Which strain along [11-20] under uniaxial stress yields the wanted density for Ta2NbN3 (P3)

Runs with PBEsol in VASP search for the strain along [11-20] under uniaxial stress that brings the density of Ta2NbN3 (P3) to 12.257 g/cm³, within 0.009 g/cm³. The available settings are -2.4, -1.6, -0.8 and 0 %, and nothing in between can be run.

A first calculation at 0 % returns 12.235 g/cm³. The value so far is too low. Since stretching a crystal usually lowers its density, the next setting is -0.8 %. It gives 12.282 g/cm³. With -0.8 % and 0 % adjacent and the target of 12.257 g/cm³ between their results, the search can go no further. Each misses the tolerance. The closer one is 0 %, giving 12.235 g/cm³. A line through both results meets the target at about -0.37 %.